## The minimum direct gap of GaN (wurtzite) as a function of biaxial strain in the (0001) plane

At which biaxial strain in the (0001) plane does the minimum direct gap of GaN (wurtzite) reach 3.308 eV, within 0.010 eV? I answer this question with calculations using HSE06@PBE in GPAW. Before these calculations, I relaxed the structures with a different method, PBEsol. The available data are limited to the settings -1.5, -0.75, 0, +0.75 and +1.5 %.

The first run, at 0 %, gives 3.208 eV. That is too low, but from one point alone I cannot tell which direction raises it. I therefore tried +1.5 % and obtained 3.005 eV. Drawing a straight line through the two most recent points, I expect the target at about −0.74 %. The nearest setting I can use is −0.75 %, giving 3.260 eV. The straight line through the previous two results meets the target near −1.17 %. I chose −1.5 % as the closest setting and obtained 3.302 eV. This meets the target of 3.308 eV within the tolerance, which concludes the search.